### The biaxial strain in the (001) plane at which AgF (rock salt) reaches a desired mean nearest-neighbour distance

We look for the biaxial strain in the (001) plane that brings the mean nearest-neighbour distance of AgF (rock salt) to 2.48 Å, within 0.01 Å, using PBE calculations in ABINIT. We can compute the crystal only at 0, +0.75, +1.5 and +2.25 %.

We start at 0 % and obtain 2.51 Å. The search starts at an extreme setting, and the value there is too high. That leaves only one direction to go. Setting +0.75 % comes next and yields 2.48 Å. That is within the tolerance, so the search stops here.